## Targeting a given ionisation energy within films that contain tin

Which of 12 films that contain tin has an ionisation energy of 4.382 eV within 0.200 eV? To answer this, the ionisation energy was calculated candidate by candidate using HSE06 in VASP. The structures used in these calculations had previously been relaxed with PBEsol. For each candidate, the band gap is available from earlier calculations and is given in the following table.

| candidate | crystal structure | film | band gap (eV) |
|---|---|---|---|
| SiSn(001) | Pmma | 18.1 Å, H-capped | 0.6 |
| CsRbSnF6(11-20) | P3m1 | 12.4 Å | 7.4 |
| GeSn4Te2S3(010) | R3m | 8.3 Å | 1.2 |
| Mg2SnS3(010) | Immm | 8.2 Å | 1.6 |
| HfSnS3(010) | Pnma | 3.7 Å | 2.9 |
| Ge2SnSe3(11-20) | P3m1 | 4.0 Å | 1.6 |
| GeSn2Te2S(11-20) | P3m1 | 4.2 Å | 1.5 |
| Ge2SnTe2Se(010) | Cm | 4.2 Å | 1.1 |
| Ge4SnTe4S(11-20) | R3m | 4.2 Å | 1.1 |
| SnS(010) | Pnma | 8.1 Å | 1.7 |
| SnPb4Se5(100) | I4/mmm | 8.6 Å | 1.2 |
| SnO2(0001) | P3_121 | 6.3 Å | 2.9 |

Within films that contain tin, earlier results link a larger band gap to a higher ionisation energy in most cases. The candidates were chosen on this basis.

The search starts with Ge2SnSe3(11-20), which gives 5.172 eV.

To lower the result, a candidate with a smaller band gap was selected: SiSn(001), with 0.6 eV. It gives 4.457 eV.

With this result within the tolerance, the search is complete. It required two runs.